Using PBEsol in the unnamed code, we calculate the electron affinity of 11 films that contain tellurium one by one until one reaches 4.5 eV, within 0.1 eV. Values of the band gap for all candidates, known from earlier calculations, are given here.

```
candidate,crystal structure,film,band gap (eV)
In2GeTe(110),I-42d,6.8 Å,0.318
ZnCd3HgTe5(010),Cm,4.5 Å,1.855
ZnCdTe2(010),Cm,6.6 Å,1.550
ZnTe(110),zinc blende,17.3 Å,1.560
TeO2(100),P4_12_12,7.3 Å,2.900
Pb2Bi2Te5(010),Cm,9.5 Å,0.260
CdPb4Te5(110),I4/m,14.2 Å,0.602
MgCd3Te4(11-20),R3m,11.5 Å,1.532
Ag2GeTeS2(100),Imm2,4.1 Å,1.146
Ge3SnTe2Se2(010),Cm,10.3 Å,0.497
Zn3Hg2TeS4(11-20),–,"8 Å, Te at the surface",1.511
```

To choose among the candidates, we use what earlier results for films that contain tellurium show: a larger band gap mostly comes with a smaller electron affinity. The first calculation, for ZnCdTe2(010), gives an electron affinity of 3.7 eV. The value is too low. A smaller band gap should help, so Pb2Bi2Te5(010) (0.260 eV) is next. Its result is 4.5 eV. The search ends with this crystal, after two runs.